# A survey of point defects in crystals that contain selenium in search of a wanted change in volume per atom

We want to find, among 13 point defects in crystals that contain selenium, one whose change in volume per atom is 0.473 % to within 0.100 %. Each candidate is calculated in turn with PBE+D3(BJ) in GPAW.

Earlier calculations give the distance to the site's neighbours for every candidate, as listed in the following table.

```
candidate,crystal structure,defect,mean distance to neighbours (Å)
Hf2TeSe2S,P3m1,"Cl-doped, +1.2% biaxial strain in the (0001) plane, cell of 24 atoms",2.6977
In4Te2SeS,P3m1,"P-doped, cell of 32 atoms",2.5466
Hf2TeSe3,P-3m1,8.33% Nb,2.6875
As2Se3,C2/m,"P-doped, cell of 30 atoms",2.4215
W2SeS3,P3m1,8.33% P,2.4078
TaNbSe2S2,P-6m2,"Sc-doped, cell of 24 atoms",2.5549
Ga2SeS,P3m1,"Cl-doped, cell of 48 atoms",2.5377
Mo2Se3S,P3m1,"Bi-doped, cell of 24 atoms",2.7965
WMo2Se6,Cm,"As-doped, cell of 27 atoms",2.5465
NbMoSe3S,P3m1,"P-doped, cell of 36 atoms",2.4358
ZrSeS,P3m1,"Bi-doped, cell of 27 atoms",3.0690
Mo2TeSe3,P3m1,"Bi-doped, cell of 24 atoms",2.8378
NbWSeS3,P3m1,16.7% As,2.5818
```

Earlier results for point defects in crystals that contain selenium show that those with a larger distance to the site's neighbours mostly have a larger change in volume per atom. This guides the choice of the next candidate.

For Hf2TeSe3 with 8.33% Nb, the first candidate, the result is −1.907 %. The value lies below the target, so the next candidate should have a larger distance to the site's neighbours. We choose Bi-doped ZrSeS (3.0690 Å) and obtain 0.510 %. This is the crystal we wanted, and the search ended after two runs.